The task is to find the biaxial strain in the (0001) plane at which Na2TaNbO6 (R3) has a mean nearest-neighbour distance of 2.0619 Å, within 0.0040 Å. The runs use PBE in VASP. Runs can be done only at -3, -1.5, 0, +1.5 and +3 %.

A first calculation at -1.5 % yields 2.0083 Å.

The value so far is too low. Since stretching a crystal usually moves its atoms apart, the next setting is 0 %, which gives 2.0261 Å.

Drawing a straight line through the last two results puts the target at about +3.0 %, so +3 % is run next and gives 2.0628 Å.

That result is close enough to the target of 2.0619 Å, and the search stops after three runs.